The task is to find, among 16 crystals of two elements, one whose product of resistivity and mean free path is 9.880 ×10⁻¹⁶ Ω m² to within 0.600 ×10⁻¹⁶ Ω m². Each candidate is calculated in turn with PBEsol in VASP.

The following table gives the volume per atom for each candidate, as obtained in earlier calculations.

```
candidate          volume per atom (Å³)
AgIr (WC type)                    15.22
Pt4Mo (I4/m)                      14.93
VSb2 (I4/mcm)                     19.51
In2Ir (I4/mcm)                    19.66
LiAl (Fd-3m)                      15.85
Au2Sn (I4/mcm)                    20.83
NbMo3 (P2/m)                      15.80
RuMo2 (I4/mmm)                    14.79
CoCu (Pmmn)                       10.84
VW3 (Fm-3m)                       15.01
Hf2S (P6_3/mmc)                   18.79
Co2Cu (CdI2 type)                 10.71
Ti2Mo (P-3m1)                     15.71
Mg5Zn (P-62m)                     20.56
InCu5 (P-6m2)                     13.38
MoB2 (P6/mmm)                      8.64
```

We can use what is known about crystals of two elements. In earlier results, those with a larger volume per atom mostly had a larger product of resistivity and mean free path, and we choose the next candidate accordingly.

We start with Mg5Zn. Its product of resistivity and mean free path is 11.132 ×10⁻¹⁶ Ω m². The result is above the target, so the next candidate should have a smaller volume per atom. We take VSb2, whose volume per atom is 19.51 Å³, and get 15.038 ×10⁻¹⁶ Ω m². With VSb2, the result moved away from the target although the volume per atom pointed the other way. We take this into account and go on. Since we are above the target, we move to a smaller volume per atom. The candidate is LiAl (15.85 Å³), and it gives 30.939 ×10⁻¹⁶ Ω m². The result for LiAl moved away from the target, against the rule of thumb. So volume per atom is not all that counts, and we carry on with the search. To bring the result down, we pick a crystal with a smaller volume per atom, namely MoB2 at 8.64 Å³. The calculation gives 5.149 ×10⁻¹⁶ Ω m². A linear estimate from the last two results points to a volume per atom near 9.96 Å³. The closest remaining candidate is Co2Cu (10.71 Å³), which gives 7.150 ×10⁻¹⁶ Ω m². The linear estimate gives a volume per atom of about 13.53 Å³. The nearest candidate left is InCu5, whose volume per atom is 13.38 Å³, and its result is 9.950 ×10⁻¹⁶ Ω m². This crystal is the one we were looking for, since its result lies within the tolerance of the target.